Here the share of Ge replaced by Ga is varied until the lattice parameter c of Si7Ge4C (Cm) lies within 0.0060 Å of 9.1338 Å. Every run uses PET-OMat-S and the program UPET 0.3.1. The calculations can be carried out only at the following settings: 0, 8.33, 12.5 and 25 %.

A first calculation at 8.33 % yields 9.1076 Å. This is too low, and a single run cannot tell us which way to go, so a second run is made at 25 %. It gives 9.1935 Å. A linear estimate from the last two runs puts the target at roughly 13.4 %. The nearest setting we can use is 12.5 %, and there the result is 9.1311 Å. This is within the tolerance, so the search stops here.